**Search among crystals of three elements for a specified maximum zone-centre phonon frequency without LO shift**

To find which of 10 crystals of three elements has a maximum zone-centre phonon frequency without LO shift of 933 cm⁻¹ within 30 cm⁻¹, calculations with PBE in the unnamed code were carried out candidate by candidate. The mean atomic mass of each candidate is already known and is listed below.

| candidate | mean atomic mass (u) |
|---|---|
| Hf3Si3N8 (P-6) | 52.27 |
| LiZnPt2 (P4/mmm) | 115.62 |
| YGaN2 (P-4m2) | 46.66 |
| MgZnTe2 (P3m1) | 86.22 |
| TiTaN2 (P-3m1) | 64.21 |
| Si5GeC6 (P3m1) | 23.76 |
| YCoO3 (P4mm) | 39.17 |
| TiWO4 (Cmmm) | 49.28 |
| Mg2AgPd (P4/mmm) | 65.72 |
| LiInS2 (Pna2_1) | 46.47 |

Earlier results for crystals of three elements show that those with a higher mean atomic mass mostly have a lower maximum zone-centre phonon frequency without LO shift. This relation was used to guide the choice of candidates.

The search was begun with Mg2AgPd, for which 270 cm⁻¹ was obtained. Too low a result led to the choice of a crystal with a lower mean atomic mass, namely Si5GeC6 (23.76 u), which yielded 907 cm⁻¹. With this, the sought crystal was found after two runs in total.